The volume per atom of TaNb5Al4Mo6 (C2) is to be brought to 16.14 Å³, within 0.05 Å³, by adjusting the biaxial strain in the (001) plane. All runs use PBE in VASP 6.6.1. Calculations are available only at the following settings: -2.4, -1.2, 0, +1.2 and +2.4 %.

At 0 %, the initial calculation yields 16.38 Å³. At this stage the result is too high. It is known that stretching a crystal usually gives it more volume. The search therefore moves to −2.4 %, where the value is 15.85 Å³.

From the last two runs, a linear estimate puts the target at approximately −1.1 %. The nearest setting that can be used is −1.2 %, which gives 16.11 Å³. This meets the target within the tolerance. The search concludes after three runs.